## How the lattice parameter c of La2AlFeO6 (P4/mmm) depends on pressure: status of the search

This part concerns La2AlFeO6 (P4/mmm). Using PBEsol calculations in VASP, I search for the pressure at which its lattice parameter c is 7.5553 Å, give or take 0.0100 Å. I can only run calculations at the following settings: 0, 5, 10 and 20 GPa.

My first calculation was at 0 GPa. The result is 7.6138 Å.
The value so far was too high. Since pressure usually shortens the lattice parameters, I moved to 10 GPa, on the side this points to, and obtained 7.4907 Å.
Fitting a line to the last two runs puts the target at about 4.8 GPa, so I went to 5 GPa as the nearest setting. It gives 7.5497 Å.
That is close enough to the target of 7.5553 Å, and the search ends here.